At which pressure does the band gap of GeN2 (Pa-3) come to 2.963 eV, within 0.030 eV? Calculations with LDA in FLEUR MaX-R8.1 answer this. Before these calculations, all structures had been relaxed with r2SCAN. Runs are available only at the following settings: 0, 5, 10, 15 and 20 GPa.

The search starts at 5 GPa, which gives 2.651 eV.

The value is below the target, and a single run cannot tell the direction. A second run at 0 GPa gives 2.464 eV.

A straight line through the last two runs reaches the target at about 13.3 GPa. The nearest available setting is 15 GPa, which gives 2.980 eV.

This result is close enough to the target of 2.963 eV, and the search stops after three runs.